## Screening crystals that contain calcium for a target band gap

This search covers 17 crystals that contain calcium, and the aim is a band gap of 4.13 eV within 0.20 eV. Candidates are calculated one by one with HSE06 in the unnamed plane-wave code.

From earlier calculations, the mean nearest-neighbour distances of the candidates are as follows.

```
candidate	mean nearest-neighbour distance (Å)
CaO2 (C2/c)	1.7750
Sr4CaO5 (I4/m)	2.4910
Ca2PtO4 (Pbam)	2.1083
CaInAgSe3 (Cm)	2.6352
Ca2GaAgSe4 (I-42m)	2.5683
Ca2ScRuO6 (Fm-3m)	2.0939
Ba4CaO5 (I4/m)	2.5657
Ca3ZrHf2N6 (C2/m)	2.2972
Ca2TiPtO6 (I4/m)	2.0330
SrCa3Nb2O9 (P-3m1)	2.0761
CaSnF6 (Fm-3m)	2.0030
BaSrCa2Nb2O9 (P-3m1)	2.0930
Ba2SrCaAg4Bi4 (C2/m)	3.0709
CaReF6 (R-3m)	2.0274
CaTiF6 (Fm-3m)	1.9143
Ca2AuBrO2 (R-3m)	2.2806
CaWS4 (I4_1/a)	2.3167
```

Earlier results for crystals that contain calcium show that those with a larger mean nearest-neighbour distance mostly have a smaller band gap, and this guides the choice.

First in line is Ca2GaAgSe4, whose band gap is 2.30 eV. Too low. Next comes Ca3ZrHf2N6, whose mean nearest-neighbour distance is smaller, at 2.2972 Å, and its result is 1.43 eV. This does not follow the rule of thumb: Ca3ZrHf2N6 lies further from the target than before, so more than the mean nearest-neighbour distance is involved. The search continues. With the result too low, CaO2 is chosen for its smaller mean nearest-neighbour distance of 1.7750 Å. It yields 5.48 eV. From a linear estimate through the last two results, the target lies near a mean nearest-neighbour distance of 1.9491 Å. The closest remaining candidate is CaTiF6, at 1.9143 Å, which gives 7.13 eV. The result for CaTiF6 moved away from the target, against the rule of thumb, so the mean nearest-neighbour distance is not all that counts. The search continues. With the result too high, Ca2AuBrO2 is chosen for its larger mean nearest-neighbour distance of 2.2806 Å. It yields 4.07 eV. Here the search stops, since this crystal meets the target within the tolerance.